Tuning the volume per atom of HgTe (zinc blende) by varying the uniaxial strain along z

Using PBEsol in the unnamed code, we searched for the uniaxial strain along z at which the volume per atom of HgTe (zinc blende) came to 34.27 Å³, within 0.07 Å³. Calculations could be done only for the settings -2, -1.5, -1, -0.5, 0, +0.5, +1, +1.5, +2, +2.5 and +3 %, and no values between or beyond these were available.

The first run, at +1.5 %, gave 35.00 Å³. At this point the value was too high. From physics, stretching a crystal usually gives it more volume. Following this, +0.5 % was run next and gave 34.66 Å³. The last two runs, joined by a straight line, pointed to about −0.65 %. Since the nearest available setting was −0.5 %, the run was made there. It gave 34.31 Å³. This was within the tolerance of the target, so the search ended.

The table below gives every run that was made, in the order in which it was done.

```json
[
  {"strain (%)": 1.5, "volume per atom (Å³)": 35.00},
  {"strain (%)": 0.5, "volume per atom (Å³)": 34.66},
  {"strain (%)": -0.5, "volume per atom (Å³)": 34.31}
]
```